Our goal is a crystal with an elastic constant C12 of 101.42 GPa, within 3.00 GPa, among 11 crystals with the wurtzite structure. With PBE+D3(BJ) in VASP, we calculate one candidate at a time until we find one.

Earlier calculations already give the volume per atom for each candidate, as listed in the following table.

| candidate | volume per atom (Å³) |
|---|---|
| GaAs | 22.9 |
| CdSe | 28.7 |
| InP | 25.6 |
| ZnSe | 22.7 |
| CdS | 25.2 |
| BeTe | 21.8 |
| ZnO | 12.1 |
| AlAs | 22.8 |
| GaN | 11.5 |
| InN | 15.8 |
| AlSb | 29.2 |

Among crystals with the wurtzite structure, earlier results show that the elastic constant C12 is mostly lower when the volume per atom is larger, which gives us a sensible order in which to test the candidates.

Our first choice is ZnSe. Its elastic constant C12 is 49.40 GPa. Since we are below the target, the next candidate should have a smaller volume per atom. We choose ZnO, whose volume per atom is 12.1 Å³, and get 116.22 GPa. A straight line through the last two results puts the target at a volume per atom of about 14.4 Å³. Nearest remaining: InN (15.8 Å³), which gives 100.41 GPa. This is the crystal we wanted, found after three runs.